### Locating the pressure at which CuAu (P4/mmm) attains a given change in volume per atom

Using CP2K 2026.2 with PBE, we determine the pressure at which the change in volume per atom of CuAu (P4/mmm) comes to −5.3 %, allowing a tolerance of 0.2 %. Runs are limited to 3, 6, 9 and 12 GPa, and no intermediate settings are available.

The first run, at 12 GPa, gives −6.6 %.

A value that is too low at the outermost setting leaves only one direction for the search. The next run therefore used 9 GPa, and the value obtained was −5.2 %.

This lies within the tolerance, and the search is complete after two runs in total.